The question is which of 9 films with (11-20) faces has an ionisation energy of 4.86 eV, within 0.09 eV. The ionisation energy is calculated with PBE in CP2K, one candidate at a time. The crystal structures were relaxed beforehand with PBEsol, not with the method used for these values.

The band gap of every candidate is available from previous calculations, listed below.

| candidate | crystal structure | film | band gap (eV) |
|---|---|---|---|
| La2SeO2(11-20) | P-3m1 | 6.1 Å | 1.9 |
| Y3AlN4(11-20) | R-3m | 8.3 Å | 0.5 |
| GaIn2SbAs2(11-20) | P3m1 | 4.3 Å | 1.4 |
| Zn2TeS(11-20) | R3m | 4.0 Å | 2.7 |
| La2BiSb(11-20) | R-3m | 4.6 Å | 0.7 |
| Li2TaNbO6(11-20) | R-3 | 10.3 Å | 3.2 |
| AlGaIn2N4(11-20) | R3m | 5.0 Å | 0.5 |
| Zn3CdHgS5(11-20) | R3m | 5.9 Å | 2.0 |
| Al2GaInSb4(11-20) | R3m | 4.4 Å | 1.3 |

What helps in picking candidates is that, for films with (11-20) faces, earlier results mostly pair a larger band gap with a higher ionisation energy. Starting with La2SeO2(11-20), the result is 3.83 eV. We are below the target, so I chose Li2TaNbO6(11-20), which has a larger band gap (3.2 eV). The calculation gives 7.14 eV. Fitting a straight line to the last two results gives a band gap of about 2.3 eV. The remaining candidate closest to that is Zn3CdHgS5(11-20) (2.0 eV), and it comes out at 6.01 eV. Result after three runs: no crystal found. What we computed and the rule behind the search both point to a band gap between 1.9 eV and 2.0 eV for the crystal we are after. Every untried candidate falls outside that range. The closest was La2SeO2(11-20), at 3.83 eV.